## Finding the strain along [100] under uniaxial stress at which In2AsP (Cm) reaches a target density

Using VASP with PBE, we search for the strain along [100] under uniaxial stress that gives In2AsP (Cm) a density of 4.952 g/cm³, accepting any result within 0.005 g/cm³ of this value. Within the present set of calculations, the setting can take only the values -2, -1, 0, +1 and +2 %, and values in between are not accessible.

Starting at 0 %, we obtain 4.973 g/cm³. As the current result is too high and stretching a crystal usually lowers its density, the search continues on the side this indicates, with +1 %. That run gives 4.950 g/cm³.

The result therefore agrees with the target of 4.952 g/cm³ within the tolerance, and no further runs are needed. Interpolation between the results places the exact value of 4.952 g/cm³ at about +0.91 %.